We are looking among 10 crystals that contain barium for one with a Debye temperature of 472.25 K, give or take 20.00 K. Candidates are calculated one by one with LDA in GPAW 26.7.0. Here is the mean nearest-neighbour distance of each candidate, taken from earlier calculations:

| candidate | mean nearest-neighbour distance (Å) |
|---|---|
| Ba2NbAlO6 (Fm-3m) | 2.12 |
| Ba2ZrPbO6 (P4/mmm) | 2.24 |
| BaMg2Bi2 (P-3m1) | 3.04 |
| BaClF (P4/nmm) | 2.77 |
| Ba2TiSnO6 (Fm-3m) | 2.14 |
| BaSrNbAlO6 (F-43m) | 2.09 |
| BaPdAs (P-6m2) | 2.78 |
| Ba2AgAuBi2 (P-6m2) | 3.06 |
| BaPd2P2 (I4/mmm) | 2.58 |
| BaSrZrSnO6 (F-43m) | 2.20 |

The choice is guided by earlier results for crystals that contain barium, where a larger mean nearest-neighbour distance usually came with a lower Debye temperature. Our first run is on Ba2NbAlO6, which gives 590.28 K. The result is above target, so a larger mean nearest-neighbour distance is called for. Ba2ZrPbO6 has 2.24 Å and comes out at 459.95 K. The search is done, since this crystal is the match. Total: two runs.